## The biaxial strain in the (001) plane needed for a target density in K2Te (antifluorite)

The question for this entry: at which biaxial strain in the (001) plane does the density of K2Te (antifluorite) reach 2.52 g/cm³, within 0.01 g/cm³? We answer it with WC calculations in GPAW 26.7.0. Only -2, -1, 0, +1 and +2 % are available as settings for a run.

We start at 0 % and get 2.57 g/cm³. The current result is too high. It helps to recall that stretching a crystal usually lowers its density. Following that, we moved to +2 %, with a result of 2.51 g/cm³. This is within the tolerance, and the search is complete after two runs.